This search concerns 13 crystals of four elements, of which one with a minimum direct gap within 0.100 eV of 0.833 eV is to be found. Each candidate is evaluated separately in SIESTA 5.4.2 with optB88-vdW.

Known values of the mean atomic mass for all candidates are given in the following table.

```
candidate   structure  mean atomic mass (u)
AlInAsP          Pmm2                    62
CaZnBiF        P4/nmm                    83
GeBiSbSe4          Cm                   103
CaHfTa2O8          P2                    59
KScZr2O6       P4/mmm                    36
Zn2GaPN4          I-4                    36
Al2GaInP4          Pm                    45
Ba2HfTiO6      P4/mmm                    60
Pb2SbAsTe5       P3m1                   139
Mg4SiSnO8       F-43m                    27
AlGaIn2O6          Cm                    42
GaIn3Te2S2       P3m1                    92
CaMgCd2Cl8       P2/m                    48
```

For crystals of four elements, earlier results indicate that the minimum direct gap is mostly smaller where the mean atomic mass is higher. The candidates are chosen on this basis. CaZnBiF was calculated first and yielded 0.372 eV. As the last result is too low, Ba2HfTiO6, with a lower mean atomic mass (60 u), was calculated next and gave 2.377 eV. Since the value was above the target, AlInAsP was tried next, with a higher mean atomic mass of 62 u. The result was 0.883 eV. With this result inside the tolerance, the search among the crystals was concluded after three runs.